One at a time, 14 crystals of three elements are calculated with PET-OMat-S in UPET 0.3.1 until one shows a longitudinal speed of sound of 5.0 km/s, within 0.2 km/s. Earlier calculations provide the volume per atom for every candidate, as collected in the following table.

| candidate | structure | volume per atom (Å³) |
|---|---|---|
| TaMnB2 | Amm2 | 10.04 |
| HfV3C4 | C2/m | 9.90 |
| TaNiSi4 | R-3m | 14.97 |
| YAuS2 | P3m1 | 24.66 |
| RbBiSe2 | R-3m | 33.04 |
| InB2N3 | P3m1 | 8.91 |
| Mg5TeSe4 | I-4m2 | 28.37 |
| TiGeO4 | F-43m | 23.14 |
| Hg5TeSe4 | I-4m2 | 32.02 |
| Zr2Rh3Mo | R-3m | 17.02 |
| ThRu2Ge2 | I4/mmm | 18.50 |
| CoRu3Si8 | R-3m | 14.65 |
| In4BSb5 | R3m | 32.78 |
| CoCu2Ag | P2/m | 13.17 |

For crystals of three elements, earlier results indicate that the longitudinal speed of sound is mostly lower where the volume per atom is larger. The search uses this as a guide.

1. For Zr2Rh3Mo, the first candidate, the result is 5.4 km/s.
2. Since the result is too high, the next candidate has a larger volume per atom. This is ThRu2Ge2, at 18.50 Å³, and it gives 4.9 km/s.

The crystal thus meets the target within the tolerance, and the search ended.